Search over share of La replaced by Y for a prescribed density of LaAlO3 (cubic perovskite)

This search determines the share of La replaced by Y that brings the density of LaAlO3 (cubic perovskite) to 5.65 g/cm³, within 0.06 g/cm³. Calculations use PBEsol and are performed in Quantum ESPRESSO. Runs are available only at the following settings: 0, 25, 50, 75 and 100 %.

Run 1, at 75 %: 5.76 g/cm³. This is above the target. One run does not show in which direction to move, so a second run is made at 50 %. It gives 6.05 g/cm³.

The last step went in the wrong direction. The next run is at 100 %, on the other side, and gives 5.46 g/cm³. 75 % and 100 % are neighbouring settings, and the target of 5.65 g/cm³ lies between their results. Neither result is within the tolerance. The closer one is obtained with 75 %: 5.76 g/cm³. Linear interpolation between the two results reaches the target at about 84 %.